Question: which of 12 crystals of space group P2 has a mean nearest-neighbour distance of 2.60 Å, within 0.03 Å? We calculate the mean nearest-neighbour distance one candidate at a time, using PBEsol in VASP 6.6.1.

For all candidates, the mean atomic mass is known in advance:

\begin{tabular}{lr}
\hline
candidate & mean atomic mass (u) \\
\hline
Li6BiSbO8 & 31.3 \\
InAu9Sn2 & 177.1 \\
HfTiMo2Si8 & 53.6 \\
YScTaNbO8 & 44.6 \\
ZrTiSi2Ge2 & 56.8 \\
HfSiSnO6 & 46.8 \\
ScTaNbAlO8 & 39.5 \\
LaYTaNbO8 & 52.5 \\
HfTiVWO8 & 49.1 \\
LuScNb2O8 & 44.5 \\
MgZnMo2O8 & 34.1 \\
TaAl2PO8 & 32.8 \\
\hline
\end{tabular}

The choice is guided by earlier results for crystals of space group P2. They show that a higher mean atomic mass mostly comes with a larger mean nearest-neighbour distance.

1. First up is ScTaNbAlO8, with a mean nearest-neighbour distance of 1.92 Å.
2. Below target. The next choice is ZrTiSi2Ge2, with a higher mean atomic mass of 56.8 u. Its result is 2.60 Å.

This crystal matches the target within the tolerance. The search is done.